### Target minimum direct gap across crystals of space group Cm

Target: a minimum direct gap of 1.03 eV, within 0.10 eV. Candidates: 16 crystals of space group Cm. Method: PBE in VASP, one candidate per run.

Earlier calculations provide these mean nearest-neighbour distances for the candidates:

```
candidate    mean nearest-neighbour distance (Å)
Al5GaInAs7                                 2.492
ZnCd2Se2S                                  2.476
Mg2ZnCdS4                                  2.424
AlBAs2                                     2.197
Al3BP4                                     2.192
ScAl3N4                                    1.923
CaSiGe2S5                                  2.385
In8AsP7                                    2.584
Y3AlInN5                                   2.119
ZrSiC2                                     1.993
LaAlO3                                     1.902
MgZn4O5                                    1.994
YAl2Ga2N5                                  2.036
Al3Ga3In2N8                                1.947
Mg2Cd6Se5S3                                2.578
Sc2Ga3BN6                                  1.861
```

The choice draws on earlier results for crystals of space group Cm: there, a larger mean nearest-neighbour distance usually comes with a smaller minimum direct gap. For Y3AlInN5, the first candidate, the minimum direct gap comes out as 1.89 eV. Since the result lies above the target, CaSiGe2S5 comes next, with a larger mean nearest-neighbour distance of 2.385 Å. Its value is 1.19 eV. A straight line through the last two results puts the target at a mean nearest-neighbour distance of about 2.446 Å. Of the remaining candidates, Mg2ZnCdS4 comes nearest, at 2.424 Å, and gives 2.23 eV. Contrary to the rule, the result for Mg2ZnCdS4 is further from the target. Other factors besides the mean nearest-neighbour distance play a part, and the search proceeds. Since the result lies above the target, In8AsP7 comes next, with a larger mean nearest-neighbour distance of 2.584 Å. Its value is 0.30 eV. By a linear estimate from the last two results, the target lies near a mean nearest-neighbour distance of 2.523 Å. The closest candidate left is Al5GaInAs7 (2.492 Å), which yields 1.05 eV. This crystal fits the target, and no further candidates are needed.